This section locates the biaxial strain in the (0001) plane at which the calculated strain normal to the plane of GeBi2I2 (R-3m) equals 1.399 %, within 0.200 %. All runs use PBE+D3(BJ) in CP2K 2026.2. Only the settings -2.4, -1.2, +1.2 and +2.4 % are admissible for the calculations.

A first calculation at +1.2 % returns -0.993 %. The value obtained so far is too low. It is known that a crystal that is stretched in a plane usually gets thinner across it, so the search moves to -2.4 % and obtains 1.904 %. As the target falls between the values at -2.4 % and +1.2 %, we try -1.2 %, which gives 0.944 %. Between the neighbouring settings -2.4 % and -1.2 %, the results enclose the target of 1.399 % without either falling inside the tolerance. The best available value is 0.944 %, obtained with -1.2 %. Interpolating linearly, the target would be reached at about -1.8 %.

Below, the runs appear in the order in which they were made.

| strain (%) | normal strain (%) |
|---|---|
| 1.2 | -0.993 |
| -2.4 | 1.904 |
| -1.2 | 0.944 |